### A wanted formation energy sought among crystals that contain hafnium

A formation energy of -3.007 eV/atom, to within 0.100 eV/atom, is the aim of a search among 9 crystals that contain hafnium. Candidates are calculated one at a time with PBEsol in CP2K. For every candidate, the mean atomic mass is already available, as listed below.

```
candidate   structure  mean atomic mass (u)
Hf2AlB2          Cmmm                 81.12
HfGeSe4        I4_1/a                 94.50
HfMo        CsCl type                137.22
HfSiO4           Pmmm                 45.10
BaSrZrHfO6   P4_2/mmc                 59.07
HfTa2SiC4        P3m1                 77.06
HfGeO4       I4_1/amd                 52.52
HfTi2Nb2N5        R3m                 53.01
Sc2Hf3C4O         R3m                 68.94
```

For crystals that contain hafnium, a higher mean atomic mass has mostly been found together with a higher formation energy. The next candidate is chosen on this basis. A formation energy of -1.346 eV/atom is obtained for the first candidate, Sc2Hf3C4O. Too high a value is obtained, so the search moves to a lower mean atomic mass. For HfSiO4, with 45.10 u, the result is -2.954 eV/atom. The target value of -3.007 eV/atom is reached with this crystal, after two runs in total.